Setting the maximum zone-centre phonon frequency without LO shift of TaS2 (single layer) by varying the biaxial strain in its plane

The target is a maximum zone-centre phonon frequency without LO shift of 387.41 cm⁻¹ for TaS2 (single layer), with a tolerance of 0.50 cm⁻¹. The setting to be varied is the biaxial strain in its plane. All runs use PBEsol in GPAW. The choice of setting is limited. A run can be made at 0, +1, +2 and +4 % only.

The first setting is 0 %. It gives 392.40 cm⁻¹.

The value from the first run is too high. That run used the outermost setting, so nothing lies further in that direction. We therefore turn to +2 %, and obtain 387.65 cm⁻¹.

That value falls within the tolerance, and the search stops here.